### Finding the biaxial strain in the (001) plane at which Y2ScInN4 (P2/m) reaches a given band gap

Calculations with LDA in SIESTA are used to find a biaxial strain in the (001) plane for Y2ScInN4 (P2/m). At that setting, the band gap should equal 0.56 eV within 0.01 eV. Runs are possible at -2.4, -1.6, -0.8 and 0 %, and at no other setting.

We begin at 0 %. The result is 0.64 eV. The value from the first run is too high. That run used the outermost setting, so nothing lies further in that direction. We therefore turn to −1.6 %, and obtain 0.57 eV. The target of 0.56 eV is thus met. The search required two runs.